Among 14 crystals that contain tellurium, the crystal with a band gap of 1.08 eV, within 0.05 eV, was searched for by calculating candidates individually with optB88-vdW in SIESTA. Structural relaxation had been performed separately, using r2SCAN, before the properties were calculated.

For each candidate the mean atomic mass is already available, and the values are listed below.

| candidate | mean atomic mass (u) |
|---|---|
| Cd3TeSeS (Imm2) | 95.98 |
| Cd2TeS (Cm) | 96.12 |
| Zn3HgTe2Se2 (Pmm2) | 101.23 |
| ZnCd5Te6 (P3m1) | 116.09 |
| Ga2TeSeS (Cc) | 75.62 |
| Ge2Sb2Te5 (Cm) | 114.09 |
| HgSnPb2Te4 (P2/m) | 155.51 |
| Cs2Te3 (Cmc2_1) | 129.72 |
| MgSnPb2Te4 (P2/m) | 133.48 |
| Zn3TeSeS (Imm2) | 72.46 |
| Hg3TeSeS (Imm2) | 140.07 |
| Ag4TeSe5 (I4/m) | 95.39 |
| Mg2Cd2HgTeSe4 (C2) | 91.75 |
| ZnCdTe2 (Cm) | 108.25 |

For crystals that contain tellurium, previous calculations indicate that those with a higher mean atomic mass mostly have a smaller band gap, and the next candidate was chosen on this basis. For the first candidate, Cd2TeS, the calculation gave 0.17 eV. The result lies below the target. The next candidate, Zn3TeSeS, has a lower mean atomic mass (72.46 u) and gave 1.20 eV. A straight line through the last two results places the target at a mean atomic mass of about 75.22 u. Of the remaining candidates, Ga2TeSeS (75.62 u) comes closest, and it gave 1.93 eV. Contrary to the rule of thumb, the value for Ga2TeSeS lies further from the target, so the mean atomic mass is not all that matters. The search was continued. With the result above the target, the search moved to Cd3TeSeS, whose mean atomic mass is higher at 95.98 u, and obtained 0.51 eV. Fitting a straight line to the last two results suggests a mean atomic mass of roughly 87.81 u. Mg2Cd2HgTeSe4, at 91.75 u, is the closest of the candidates left and gave 1.05 eV. This crystal thus satisfies the target of 1.08 eV and concludes the search.